The question was at which biaxial strain in the (0001) plane the density of MgZnSeS (P3m1) comes to 3.44 g/cm³, within 0.01 g/cm³. We answered it with MACE-MPA-0 calculations in MACE. Calculations are available only at -1.2, 0, +1.2 and +2.4 %.

The starting point was 0 %, which gave 3.54 g/cm³.
So far the result is too high. It is known that stretching a crystal usually lowers its density. The search therefore moves to +2.4 %. There the value is 3.44 g/cm³.
This meets the tolerance. In total, the search required two runs.